### InAlSb2 (I-42d): solving for the biaxial strain in the (001) plane at a wanted minimum direct gap

The aim is the biaxial strain in the (001) plane at which InAlSb2 (I-42d) has a minimum direct gap of 0.32 eV (tolerance 0.02 eV). Runs were done with PBE+D4 in CP2K 2026.2. Only 0, +1, +2 and +3 % can be run, and nothing in between.

A first run at 0 % yields 0.58 eV. Too high at the extreme setting means the remaining settings are all on one side. The next run uses +2 % and returns 0.32 eV. The target was 0.32 eV, and this result is within the tolerance, which ends the search.